For Al2GaN3 (Cm), the strain along [100] under uniaxial stress was sought at which the minimum direct gap equals 3.027 eV, within 0.010 eV. The answer was obtained from PBE calculations in Quantum ESPRESSO. No runs can be made at settings other than 0, +1, +2 and +3 %.

A value of 3.166 eV was obtained from the first run, at 0 %.

Since the first run already used an extreme setting and its value came out too high, the search could only continue in one direction. The next run was made at +2 %, which gave 3.024 eV.

This agrees with the target of 3.027 eV within the tolerance. In total, two runs were made.

An interpolation between the runs places exactly 3.027 eV at about +1.96 %.